# Finding the pressure that gives MgZnO2 (P3m1) a chosen band gap

This search looks for the pressure at which the band gap of MgZnO2 (P3m1) equals 3.889 eV, to within 0.020 eV. All runs are done with G0W0@PBE in VASP. The structures come from an earlier relaxation with PBE. The available settings are 0, 5, 10 and 15 GPa, and no others can be run.

The search starts at 0 GPa. The result is 3.414 eV. The first run used a setting at one end of the range, and its result was too low. Only settings on one side of it remain. The next run uses 10 GPa and gives 3.741 eV.

A straight line through the last two points crosses the target at about 14.5 GPa. Of the available settings, 15 GPa is nearest. It gives 3.878 eV. This is within the tolerance, and the search ends after three runs.